**Finding the strain along [100] under uniaxial stress that gives Pb3SeS2 (Immm) a chosen mean nearest-neighbour distance**

Let me now determine at which strain along [100] under uniaxial stress the mean nearest-neighbour distance of Pb3SeS2 (Immm) equals 2.9961 Å to within 0.0007 Å. I calculate it with PET-MAD-S 1.6, running UPET 0.3.1. My calculations are limited to the following settings: -1.5, -0.75, 0, +0.75 and +1.5 %.

My first calculation is at 0 %. It gives 2.9926 Å.

I have a value that is too low. Because stretching a crystal usually moves its atoms apart, the next setting to try is +1.5 %, and it yields 2.9996 Å.

A linear estimate based on the last two runs points to about +0.75 %. At +0.75 %, the nearest available setting, the result is 2.9960 Å.

This is near enough to 2.9961 Å, and the search is finished.

For reference, here are all of these runs in the order I carried them out.

```
strain (%)  mean nearest-neighbour distance (Å)
0                                        2.9926
1.5                                      2.9996
0.75                                     2.9960
```